Screening crystals that contain ruthenium by density

This part looks for a crystal among 10 crystals that contain ruthenium whose density is 7.18 g/cm³, with a tolerance of 0.20 g/cm³. Candidates are calculated one after the other with PBEsol, using VASP.

Each candidate's mean atomic mass is known in advance and appears in the table below.

<table>
<tr><th>candidate</th><th>structure</th><th>mean atomic mass (u)</th></tr>
<tr><td>MnRuGe</td><td>P6_3/mmc</td><td>76</td></tr>
<tr><td>NbRu</td><td>Cmmm</td><td>97</td></tr>
<tr><td>CuAgIrRu</td><td>P3m1</td><td>116</td></tr>
<tr><td>Al3Cu2Ru</td><td>Fmm2</td><td>52</td></tr>
<tr><td>Sr2NbRuO6</td><td>P4/mbm</td><td>47</td></tr>
<tr><td>NiAgRu2</td><td>R-3m</td><td>92</td></tr>
<tr><td>TaRuGe2</td><td>Heusler</td><td>107</td></tr>
<tr><td>Sr2RuBiO6</td><td>C2/m</td><td>58</td></tr>
<tr><td>IrRuGe2</td><td>Pmn2_1</td><td>110</td></tr>
<tr><td>Nb2FeRu</td><td>P4/mmm</td><td>86</td></tr>
</table>

The choice of candidates was guided by a trend seen in earlier results for crystals that contain ruthenium: those with a higher mean atomic mass mostly have a higher density. The first calculation is for TaRuGe2 and gives 11.82 g/cm³. Since the result is above the target, a crystal with a lower mean atomic mass is chosen next. This is Sr2RuBiO6, whose mean atomic mass is 58 u, and it gives 6.83 g/cm³. The result lies below the target, so Nb2FeRu is tried next, as its mean atomic mass is higher (86 u). It gives 9.65 g/cm³. The result lies above the target, so MnRuGe is tried next, as its mean atomic mass is lower (76 u). It gives 9.59 g/cm³. Since no untried candidate has a mean atomic mass between 58 u and 76 u, which is where the results and the search rule place the wanted crystal, the search ends without a result. Sr2RuBiO6 came closest, with 6.83 g/cm³.